# NbPbO3 (cubic perovskite): adjusting biaxial strain in the (001) plane to reach a wanted volume per atom

The aim here is a volume per atom of 12.789 Å³ for NbPbO3 (cubic perovskite), accurate to 0.030 Å³, and the setting to vary is the biaxial strain in the (001) plane. All runs use PBEsol in VASP 6.6.1. We should keep in mind that runs can only be made at the following settings: -3.6, -2.4, -1.2 and 0 %.

Starting at -1.2 %, we find 12.964 Å³. The value so far is too high. Since stretching a crystal usually gives it more volume, the next setting should lie on the side this indicates, and so we take -2.4 %, which gives 12.771 Å³. This is within the tolerance, and the search is complete after two runs. If we interpolate between the runs, the value of exactly 12.789 Å³ falls near -2.29 %.